# Tuning the lattice parameter a of Ga2AsP (P3m1) through the pressure

The aim of this part of the work was to locate the pressure for which the lattice parameter a of Ga2AsP (P3m1) equals 3.8520 Å within a tolerance of 0.0040 Å. The calculations were carried out with CHGNet 0.3.0 in the chgnet package. Since runs are possible only at 0, 1.5, 3 and 4.5 GPa, the answer is restricted to these values.

The first calculation, at 0 GPa, gives 3.9327 Å. It is known that pressure usually shortens the lattice parameters. As the current result was too high, this pointed to 1.5 GPa as the next setting, and the run there gave 3.9017 Å. From a linear estimate through the previous two runs, the target should lie at about 3.9 GPa. The closest setting that can be used is 4.5 GPa, and it gives 3.8527 Å. The result is thus within the tolerance, and the search concluded after three runs in total.